For Ta2O5 (C2/m), we search for the biaxial strain in the (100) plane that gives a mean nearest-neighbour distance of 1.8973 Å within 0.0007 Å, calculating each setting with PET-OMat-S in UPET. Keep in mind that calculations are available only at -1, 0, +1 and +2 %, so the answer has to be one of these settings.

We start at 0 % and obtain 1.8886 Å.

So far the result is too low. Recall that stretching a crystal usually moves its atoms apart. Following that, we try +2 % next and obtain 1.8977 Å. This meets the target of 1.8973 Å within the tolerance, so no further runs are needed.